### Setting the density of W4Mo3 (C2/m) by varying the strain along [001] under uniaxial stress

The density of W4Mo3 (C2/m) depends on the strain along [001] under uniaxial stress. Runs with EAM in LAMMPS 22 Jul 2025 are used to find where it comes to 15.345 g/cm³, within 0.007 g/cm³. Runs can only be done at -0.75, 0, +0.75 and +1.5 %. Nothing in between is available.

The first run, at 0 %, gives 15.295 g/cm³.

The value so far is too low. Since stretching a crystal usually lowers its density, the next run moves to -0.75 %, which gives 15.344 g/cm³. That is close enough to the target of 15.345 g/cm³, so the search stops here after two runs.